### Searching crystals that contain magnesium for a chosen minimum optical phonon frequency

We search among 11 crystals that contain magnesium for one with a minimum optical phonon frequency of 96.81 cm⁻¹. A difference of 7.00 cm⁻¹ is allowed. Each candidate is calculated in turn with MACE-MPA-0+D3(BJ) in MACE 0.3.16.

For each candidate, earlier calculations provide the bulk modulus. The following table collects them.

| candidate | structure | bulk modulus (GPa) |
|---|---|---|
| MgZnCd2O4 | Cm | 103.04 |
| Mg2SO4 | P2/c | 43.90 |
| Mg2Zn4Te3Se3 | P3m1 | 48.95 |
| MgZnI2Br2 | Pmm2 | 14.69 |
| MgScGaO4 | R3m | 160.96 |
| Mg2TiGeO6 | R3 | 165.67 |
| MgTiO3 | R3c | 162.95 |
| Mg5Zn3Se8 | R3m | 73.97 |
| MgZnFeH6 | F-43m | 130.56 |
| Mg3Zn2CdTe6 | P3m1 | 44.85 |
| Mg4TiSiO8 | F-43m | 168.33 |

The bulk modulus helps us here. In earlier results for crystals that contain magnesium, crystals with a higher bulk modulus mostly also had a higher minimum optical phonon frequency.

1. We begin with Mg3Zn2CdTe6 and obtain 18.60 cm⁻¹.
2. The result is too low. A crystal with a higher bulk modulus should help. We choose MgZnCd2O4, at 103.04 GPa, and get 62.29 cm⁻¹.
3. A linear estimate through the two most recent results gives a bulk modulus of about 149.02 GPa. Of the candidates still available, MgScGaO4 lies nearest at 160.96 GPa, and its result is 115.23 cm⁻¹.
4. The straight line through the last two results reaches the target at a bulk modulus of about 140.81 GPa, and MgZnFeH6 (130.56 GPa) is closest among those left. It gives 101.36 cm⁻¹.

This crystal meets the target of 96.81 cm⁻¹. The search ends after four runs.